This search looks for the biaxial strain in the (10-10) plane at which the mean nearest-neighbour distance of ZnCd3SeS3 (R3m) equals 2.444 Å within 0.001 Å. Each run is a PBEsol calculation in VASP. The available settings are 0, +0.8, +1.6 and +2.4 %. I cannot run the calculation at any other value.

My first run is at 0 % and gives 2.424 Å. The value so far is too low. Since stretching a crystal usually moves its atoms apart, I moved to +1.6 %, which gave 2.438 Å. The straight line through the last two results crosses the target at about +2.29 %. At the nearest setting, +2.4 %, I get 2.444 Å. The value is within the tolerance, which completes the search in three runs.